We searched among 9 crystals of three elements for one with a maximum zone-centre phonon frequency without LO shift of 912.6 cm⁻¹, within 30.0 cm⁻¹, calculating the maximum zone-centre phonon frequency without LO shift of one candidate at a time with MACE-MPA-0+D3(BJ) in MACE 0.3.16.

Before the search, we gathered the bulk modulus of each candidate from earlier calculations:

```
candidate,structure,bulk modulus (GPa)
ZnSnO3,P2/c,131
Sc3TaO7,Cmmm,179
GeC2O6,C2,117
Sc2TeSe2,R3m,30
HfSn2Se6,C2/m,27
MgZnI4,P2/m,20
GaInSe2,Pmn2_1,32
GeTeO4,Cmmm,175
TiSiO4,Cmmm,262
```

Among crystals of three elements, earlier results showed that the maximum zone-centre phonon frequency without LO shift was mostly higher where the bulk modulus was higher. The search followed this trend.

For the first candidate, HfSn2Se6, the calculation gave 205.5 cm⁻¹.

Since the value was below the target, the search moved to a higher bulk modulus with Sc3TaO7, at 179 GPa, which gave 907.3 cm⁻¹.

This crystal met the target within the tolerance, and the search ended after two runs.